Here the task is to pick, out of 10 crystals that contain tin, one whose effective hole mass is 1.508 mₑ, within 0.100 mₑ. Each candidate is run separately with PBEsol in CP2K 2026.2. For each candidate, the band gap is available from earlier calculations:

| candidate | structure | band gap (eV) |
|---|---|---|
| SnC2O6 | C2 | 2.804 |
| Si9Ge2Sn | Cm | 0.385 |
| In2SiSnO7 | Cm | 1.883 |
| GeSnO4 | P312 | 2.149 |
| Ba3Ti2SnO9 | P4/mmm | 1.728 |
| Cs2SnPbCl6 | P4/mmm | 1.122 |
| Si2GeSnO8 | C2 | 3.118 |
| SnPbSb2Cl2O4 | Amm2 | 1.460 |
| ZrSiGeSnO8 | Pm | 1.444 |
| Si2GeSnO8 | Pm | 1.823 |

Among crystals that contain tin, a larger band gap mostly goes with a larger effective hole mass, at least in earlier results. That is a useful guide here.

I began with Si9Ge2Sn and got an effective hole mass of 0.166 mₑ. To bring the value up, SnPbSb2Cl2O4 is next, as its band gap is larger (1.460 eV). The result is 1.138 mₑ. Based on a straight line through the previous two results, a band gap of about 1.869 eV should do it. That makes In2SiSnO7 (1.883 eV) the best choice left, and it gives 1.948 mₑ. From a linear estimate, the target should be near a band gap of 1.653 eV. Among the remaining crystals, Ba3Ti2SnO9 (1.728 eV) is closest and gives 1.130 mₑ. With the last result too low, Si2GeSnO8 (Pm) follows (band gap 1.823 eV, which is larger), and it gives 1.522 mₑ. With that, the search is over, since this crystal meets the target within tolerance.